We want the strain along [001] under uniaxial stress that brings the volume per atom of AlGaAsN (Pmm2) to 15.983 Å³. A deviation of up to 0.008 Å³ is accepted. The runs use PET-OMAD-S, in UPET 0.3.1. Calculations can be run at -3, -2, -1 and 0 %, and at no other setting.

The first run is at 0 %. It gives 16.055 Å³. The current value is too high. It is known that stretching a crystal usually gives it more volume. This points towards -2 %, which gives 15.933 Å³. A straight line through the last two runs reaches the target at about -1.2 %. The nearest setting available is -1 %. It gives 15.985 Å³. This meets the target of 15.983 Å³. We stop here.

The runs above are summarised in the table that follows, in the order in which they were made.

<table>
<tr><th>strain (%)</th><th>volume per atom (Å³)</th></tr>
<tr><td>0</td><td>16.055</td></tr>
<tr><td>-2</td><td>15.933</td></tr>
<tr><td>-1</td><td>15.985</td></tr>
</table>